The volume per atom of Sn3Te2S (P-3m1) as a function of the strain along [0001] under uniaxial stress

This section asks which strain along [0001] under uniaxial stress gives Sn3Te2S (P-3m1) a volume per atom of 28.26 Å³, within 0.02 Å³. Each run is a PBEsol calculation in the unnamed plane-wave code. The calculations are limited to a fixed set of settings, namely -2, -1, 0, +1 and +2 %.

A first calculation at 0 % yields 28.37 Å³. So far the value is too high. Since stretching a crystal usually gives it more volume, the next run moves to the side that this points to, with -2 %, and gives 28.17 Å³. From a linear estimate based on the last two runs, the target lies at about -1.1 %. Running at -1 %, the nearest available setting, yields 28.27 Å³. This meets the tolerance, and the search ends here, having taken three runs in total.